The question is which of 11 crystals that contain tin has a minimum direct gap of 2.99 eV, within 0.10 eV. The minimum direct gap was calculated for one candidate at a time, with r2SCAN in GPAW 26.7.0. The table below gives the formation energy of the candidates, taken from earlier calculations.

\begin{tabular}{lr}
\hline
candidate & formation energy (eV/atom) \\
\hline
MgSnPbS3 (P3m1) & -0.867 \\
GeSnSe4 (I-4) & -0.355 \\
K2HgSnTe2S2 (Fmm2) & -0.670 \\
CsSnBrCl2 (P4/mmm) & -1.573 \\
Zn3SnSe2S2 (Cmm2) & -0.665 \\
LaTaSn2O6 (R-3) & -2.457 \\
Sn6Pb2Te2Se5S (Pm) & -0.444 \\
Sn3N4 (P6\_3/m) & 0.190 \\
Hf4GeSn3 (P-43m) & 0.576 \\
MgSnB2O6 (R-3) & -2.516 \\
CdCu2SnTe4 (I-42m) & -0.281 \\
\hline
\end{tabular}

Earlier results for crystals that contain tin show that those with a higher formation energy mostly have a smaller minimum direct gap, and this is used to guide the choice of candidates. The first candidate is CsSnBrCl2, with a calculated minimum direct gap of 0.67 eV. Too low, so MgSnB2O6 was next, as its formation energy of −2.516 eV/atom is lower. The result was 4.88 eV. Draw a straight line through the last two points. It reaches the target at a formation energy of roughly −2.093 eV/atom. LaTaSn2O6, at −2.457 eV/atom, is the closest match left. It gives 3.04 eV. This is the crystal in question, and the search ends after three runs.